# Choosing a crystal with a set bulk modulus from a group of crystals of four elements

The task was to find which of 16 crystals of four elements had a bulk modulus of 45 GPa, within 6 GPa. The bulk modulus was calculated with PET-OMat-S in UPET 0.3.1 for one candidate at a time. From earlier calculations, the mean nearest-neighbour distance of every candidate was already known. These values are listed below.

```
candidate    structure  mean nearest-neighbour distance (Å)
Ta3NbC2N2         P3m1                               2.0543
Fe2NiPdPt2          Cm                               2.6146
Ni3Pd3Si2Ge         Pm                               2.3698
CaY2SnS6         P-6m2                               2.6075
TiNbCo2Si2      P2_1/m                               2.3912
Zn3HgSe2S2        Pmm2                               2.4300
Co2PdIrSi4          Pm                               2.3198
Ti2Ru2CN         I-4m2                               2.0480
AlGaIn2Sb4          P1                               2.7394
PdPt2RuSi4          Pm                               2.4325
Mg4ZnCdAs4       P-4m2                               2.6670
ZnIn2Te3Se          Cm                               2.6348
VGaPb2O6        P4/mmm                               2.0751
Y2MgNiCu          Cmmm                               2.7547
Ga3BiSbP          P3m1                               2.5606
Al3In2SbAs4        R3m                               2.5344
```

Among crystals of four elements, a larger mean nearest-neighbour distance had mostly come with a lower bulk modulus in earlier results, so this trend was followed when picking candidates. The first candidate was Ta3NbC2N2, with a calculated bulk modulus of 222 GPa. The value was too high. The next candidate therefore had a larger mean nearest-neighbour distance: ZnIn2Te3Se, with 2.6348 Å, which gave 25 GPa. From a straight line through the last two results, the target corresponded to a mean nearest-neighbour distance of about 2.5759 Å. Among the candidates left, Ga3BiSbP was nearest at 2.5606 Å. Its result was 46 GPa. Ga3BiSbP met the target with 46 GPa, after three runs.